Target: a volume per atom of 27.11 Å³ for ZnTe (wurtzite), within 0.09 Å³, set by biaxial strain in the (0001) plane. Runs use bond-order in LAMMPS. The accessible settings are limited to -1.5, 0, +1.5 and +3 %.

First run: -1.5 %, with 26.95 Å³. With the value too low and given that stretching a crystal usually gives it more volume, the next run uses +1.5 %. It gives 27.90 Å³. With the target between the results at -1.5 % and +1.5 %, the next run at 0 % gives 27.41 Å³. No setting meets the tolerance. The target 27.11 Å³ lies between the results for -1.5 % and 0 %, but neither is close enough. The nearest is -1.5 %, with 26.95 Å³. Linear interpolation reaches the target at about -1.0 %.

The table lists every run above in the order in which it was made.

| strain (%) | volume per atom (Å³) |
|---|---|
| -1.5 | 26.95 |
| 1.5 | 27.90 |
| 0 | 27.41 |